## Worked example: searching crystals with the zinc-blende structure for a given Young's modulus

Problem: which of 16 crystals with the zinc-blende structure has a Young's modulus of 316 GPa, within 10 GPa? The Young's modulus is calculated for one candidate at a time with LDA in GPAW 26.7.0. From earlier calculations we already have the mean nearest-neighbour distance for every candidate:

```
candidate  mean nearest-neighbour distance (Å)
LaAs                                    2.8864
BAs                                     2.0521
CuCl                                    2.2589
SiGe                                    2.3873
ZnTe                                    2.5880
SiC                                     1.8773
MgS                                     2.4220
ZnSe                                    2.4078
CdS                                     2.4890
CdO                                     2.1579
CaTe                                    2.9975
GeC                                     1.9671
AlAs                                    2.4406
TaC                                     2.0588
CdSe                                    2.5974
AlSb                                    2.6408
```

For crystals with the zinc-blende structure, a larger mean nearest-neighbour distance mostly goes with a lower Young's modulus, as earlier results show. We use this to choose.

1. Starting with SiC, the calculation gives a Young's modulus of 451 GPa.
2. To bring the value down, CuCl is calculated (mean nearest-neighbour distance 2.2589 Å, larger): 33 GPa.
3. The last two results, joined by a straight line, point to a mean nearest-neighbour distance of about 2.0005 Å. Nearest among those left is GeC (1.9671 Å), which yields 374 GPa.
4. From a linear estimate, the target corresponds to a mean nearest-neighbour distance near 2.0167 Å. The closest remaining crystal is BAs, at 2.0521 Å, and its result is 309 GPa.

This is the crystal we were looking for, so the search ends.